AlAgS2 (P3m1): adjusting share of Al replaced by Ga to reach a required density

We seek the share of Al replaced by Ga for which the calculated density of AlAgS2 (P3m1) equals 5.5 g/cm³ within 0.1 g/cm³. All runs use PBEsol in the unnamed code. Only the settings 0, 33.3, 66.7 and 100 % can be computed.

The search starts at 0 %. The result there is 4.6 g/cm³. Since the first run sat at the end of the available range and fell short of the target, the remaining candidates all lie on one side. 66.7 % is taken next and yields 5.2 g/cm³. Continuing in the same direction, the next run is at 100 %, giving 5.5 g/cm³. The result lies within the tolerance of the target value, and the search stops after three runs.